Target: an in-plane Young's modulus of 56.2 N/m, within 4.0 N/m, among 11 single layers. Each candidate is calculated in turn with PBEsol in VASP 6.6.1.

Earlier calculations give the mean nearest-neighbour distance of each candidate, listed below.

```
candidate,mean nearest-neighbour distance (Å)
TiSe2,2.534
In2SeS,2.580
AlBAs2,2.055
Ge2Sb2S5,2.659
GaClO,2.279
ZnIn2Se4,2.549
AlBP2,1.963
PbIF,2.803
AlBN2,1.535
ZnHgBr4,2.645
Si5C3,1.855
```

Earlier results for single layers show that those with a larger mean nearest-neighbour distance mostly have a lower in-plane Young's modulus, which guides the choice.

The in-plane Young's modulus of AlBN2, the first candidate, comes out as 147.1 N/m.

Too high, so we move to a larger mean nearest-neighbour distance: TiSe2, with 2.534 Å, gives 61.9 N/m.

Linear estimation from the last two results suggests a mean nearest-neighbour distance near 2.601 Å. Among the remaining crystals, In2SeS with 2.580 Å is closest and gives 54.0 N/m.

This is within tolerance of the target, 56.2 N/m, so this crystal is the one sought. The search took three runs.